### The biaxial strain in the (110) plane that gives SnSe (rock salt) a chosen strain normal to the plane

The task is to find the biaxial strain in the (110) plane that brings the strain normal to the plane of SnSe (rock salt) to −1.6 %, within 0.2 %. Each run uses PBE in VASP 6.6.1. Only the settings -2.4, -1.2, +1.2 and +2.4 % are available for this search.

A first run at −2.4 % returns 1.8 %. The current value is too high. It is known that a crystal that is stretched in a plane usually gets thinner across it. This points the search to −1.2 %, and the run there gives 0.9 %. A linear estimate from the last two runs puts the target near +2.1 %. The run at +2.4 %, the closest setting available, gives −1.6 %. This meets the target of −1.6 % within the tolerance, so no further run follows.